An elastic constant C13 of 57.81 GPa is wanted, within 1.00 GPa. The candidates are 9 crystals of space group P3m1. Each is calculated in turn, with PBEsol in VASP 6.6.1. Earlier work provides formation energy for each candidate, as listed in the following table.

```
candidate,formation energy (eV/atom)
GaAlSb2,-0.103
Al2GaP3,-0.516
AgGaS2,-0.411
In2SbAs,-0.102
MgZn2Se3,-0.836
Ta3MoN2,-0.770
Ga3AsP2,-0.367
In3NiCu,-0.105
CdHgS2,-0.394
```

The choice is guided by earlier results for crystals of space group P3m1. In these, a higher formation energy mostly went with a lower elastic constant C13. For Ga3AsP2, taken first, an elastic constant C13 of 37.26 GPa is found. The value is too low. The next candidate, AgGaS2, has a lower formation energy (−0.411 eV/atom). For it, 58.50 GPa is obtained. With this crystal, the search is complete after two runs.